The aim is to find the biaxial strain in the (010) plane that gives Ge2TeSe (Cm) a density of 5.579 g/cm³, to within 0.020 g/cm³. We run calculations with r2SCAN in VASP to find it. Only the following settings are possible for the runs: -2, -1, 0, +1 and +2 %.

We start at 0 %. The result is 5.658 g/cm³.

It is known that stretching a crystal usually lowers its density. The current value is too high, so the next setting was +1 %. This run gave 5.569 g/cm³. This is within the tolerance of the target, so the search ends.